# Finding the strain along [010] under uniaxial stress that gives CuAuSnBi (P2/m) its target transverse strain

The question for CuAuSnBi (P2/m) is at which strain along [010] under uniaxial stress its transverse strain reaches -0.430 %, within 0.060 %. We are answering it with MACE-MPA-0 calculations in MACE 0.3.16. Only -1.6, -0.8, +0.8 and +1.6 % are open to us as settings for the runs.

The first run, at +1.6 %, gives -0.588 %. So far the result is too low. Since a crystal that is stretched in one direction usually shrinks across it, we moved to -0.8 % next, and that gave 0.309 %. Between -0.8 % and +1.6 % the value crosses the target, so +0.8 % was next. It gives -0.297 %. Settings +0.8 % and +1.6 % are neighbours, and the target of -0.430 % lies between their results, but neither result is within the tolerance. The closest is +0.8 %, with -0.297 %. A straight line between the two results reaches -0.430 % at about +1.17 %.